**Finding the strain along [110] under uniaxial stress that gives SnO2 (rutile) a target mean nearest-neighbour distance**

The target here is a mean nearest-neighbour distance of 2.0642 Å for SnO2 (rutile), accepted within 0.0002 Å. Runs at different values of the strain along [110] under uniaxial stress are calculated with PET-MAD-S 1.6 in UPET 0.3.1 until one meets it. The set of settings for which runs can be carried out is fixed to -0.8, 0, +0.8 and +1.6 %.

A first run is made at 0 %. It gives 2.0592 Å. Because stretching a crystal usually moves its atoms apart, and the value so far is too low, the workflow moves to +1.6 %. This run gives 2.0647 Å.

Since the results at 0 % and +1.6 % lie on either side of the target, the next run is placed between them, at +0.8 %. It gives 2.0643 Å. That is close enough to the target of 2.0642 Å, and the search stops after three runs. Interpolating the results gives about +0.784 % as the setting where exactly 2.0642 Å would be reached.

For reference, the following table gives each run in sequence, as it was performed.

| strain (%) | mean nearest-neighbour distance (Å) |
|---|---|
| 0 | 2.0592 |
| 1.6 | 2.0647 |
| 0.8 | 2.0643 |